Which of 13 crystals of three elements has a mean nearest-neighbour distance of 2.376 Å, within 0.040 Å? Mean nearest-neighbour distance is calculated for one candidate at a time with PBE+D3(BJ) in the unnamed code. Mean atomic mass is already known for each candidate:

| candidate | structure | mean atomic mass (u) |
|---|---|---|
| SnTeS | P3m1 | 92.79 |
| Sn4Se3S5 | P3m1 | 72.67 |
| LiV2O5 | Pmmn | 23.60 |
| SnBr2F2 | Cmmm | 63.30 |
| Ti3ReS8 | Pmm2 | 48.86 |
| B4PN3 | P3m1 | 14.53 |
| ZrPtS4 | P-1 | 69.09 |
| Hf2Se3S | C2/m | 104.33 |
| KNbO3 | P4mm | 36.00 |
| Pt3Se4S2 | C2/m | 107.25 |
| ScVI6 | P-31m | 107.16 |
| TiPtS4 | P-3m1 | 61.86 |
| Al4AsN3 | P3m1 | 28.11 |

The choice of the next candidate follows a trend seen in earlier results for crystals of three elements: a higher mean atomic mass mostly comes with a larger mean nearest-neighbour distance.

For Pt3Se4S2, the first candidate, the calculation gives 2.458 Å. Above target. A candidate with a lower mean atomic mass is taken: Hf2Se3S, mean atomic mass = 104.33 u, giving 2.611 Å. With Hf2Se3S, the search moved away from the target, showing that mean atomic mass is not all that counts. Since the value is above the target, SnTeS is chosen for its lower mean atomic mass (92.79 u). Result: 2.745 Å. The result for SnTeS moved away from the target, contrary to the rule of thumb. Mean atomic mass is therefore not the only factor. Since the value is above the target, TiPtS4 is chosen for its lower mean atomic mass (61.86 u). Result: 2.406 Å. The crystal sought has been found, after four runs.